A target volume per atom among crystals that contain zinc

Which of 11 crystals that contain zinc has a volume per atom of 9.27 Å³, within 0.80 Å³? To find out, I calculated the volume per atom with PBE+D3 in SIESTA 5.4.2 for one candidate after another. I already had the mean atomic mass of each candidate. The list follows.

| candidate | structure | mean atomic mass (u) |
|---|---|---|
| MgZn3Se2S2 | P3m1 | 55.31 |
| Zn3HgS4 | Pm | 65.62 |
| Zn3CdP8 | C222 | 46.36 |
| Mg5ZnSe6 | P4/mmm | 55.06 |
| Zn2GaAgO4 | P2/m | 46.54 |
| Zn3CdF8 | Pm-3m | 38.38 |
| ZnGa2Te4 | Ama2 | 102.18 |
| MgZnSiGeO6 | R3 | 28.64 |
| MgZn2PbTe4 | P-4m2 | 109.08 |
| Zn3PbTe2Se2 | Cm | 102.06 |
| MgZn3CdSe5 | R3m | 72.77 |

Earlier results show that, among crystals that contain zinc, a higher mean atomic mass mostly goes with a larger volume per atom. This guided which candidate I tried next.

First I calculated Zn3CdP8 and got 19.55 Å³. That is too high, so I moved to a crystal with a lower mean atomic mass: MgZnSiGeO6, at 28.64 u. It gave 9.65 Å³. With this result within the tolerance, the search is over after two runs, and this is the crystal I was after.